### Finding the share of Mg replaced by Zn that gives Mg2Si (antifluorite) a chosen lattice parameter a

This entry seeks the share of Mg replaced by Zn at which Mg2Si (antifluorite) has a lattice parameter a of 6.1914 Å. A deviation of 0.0200 Å is accepted. The runs use r2SCAN+D4 in VASP. The permitted settings are 0, 25, 50, 87.5 and 100 %. Runs at other settings are not possible.

The search starts at 0 %. The value there is 6.3076 Å.

The opening run used the extreme setting at one end. Its value lay above the target. The remaining candidates all lie on one side of it. Of these, 50 % comes next. It yields 6.0318 Å.

A straight line through the two latest points reaches the target at roughly 21 %. The setting 25 % comes closest. The run there gives 6.1919 Å.

This lies within the tolerance, and the search ends.